## Solving for the biaxial strain in the (001) plane at which YHfRu2 (P4/mmm) reaches a target density

At which biaxial strain in the (001) plane does the density of YHfRu2 (P4/mmm) come to 10.963 g/cm³, within 0.020 g/cm³? We answer this with PBE calculations in GPAW. The search is limited to the settings -3.6, -2.4, -1.2 and 0 %.

First run: at 0 %, the value is 10.627 g/cm³. The value so far is too low. We know that stretching a crystal usually lowers its density. The next setting is therefore −2.4 %. It gives 10.959 g/cm³. This matches the target of 10.963 g/cm³ within the tolerance. The search ends after two runs.